### Finding the strain along [100] under uniaxial stress that gives Se3Cl2 (P2_1/c) a chosen transverse strain

The question for Se3Cl2 (P2_1/c) is at which strain along [100] under uniaxial stress its transverse strain reaches 0.24 %, within 0.04 %. We answer it with PBE+D3(BJ) calculations in Quantum ESPRESSO 7.5. Runs exist for -2.4, -1.2, +1.2 and +2.4 % and for no other settings, so the question has to be answered on this grid.

The first run, at +1.2 %, gives -0.19 %.
Our current result is too low. We know from physics that a crystal that is stretched in one direction usually shrinks across it. This points to -1.2 % as the next setting, and the calculation gives 0.21 %.
This result is close enough to the target of 0.24 %, and the search stops after two runs.